For SrGa2 (P6/mmm), the volume per atom depends on the strain along [1-100] under uniaxial stress. We look for the setting that gives 25.319 Å³, within 0.020 Å³, using PBEsol in CP2K 2026.2. The choice is restricted. Runs are possible at -0.8, 0, +0.8 and +1.6 %, and not at values in between.

The first run, at 0 %, gives 25.183 Å³. Here the result is too low. Since stretching a crystal usually gives it more volume, we can tell where to look rather than guess. The next run uses +1.6 %, and it yields 25.431 Å³.

Drawing a straight line through the last two results, we expect the target near +0.88 %. We run at +0.8 %, the closest setting available, and obtain 25.309 Å³. The result lies within the tolerance, so no further runs are needed.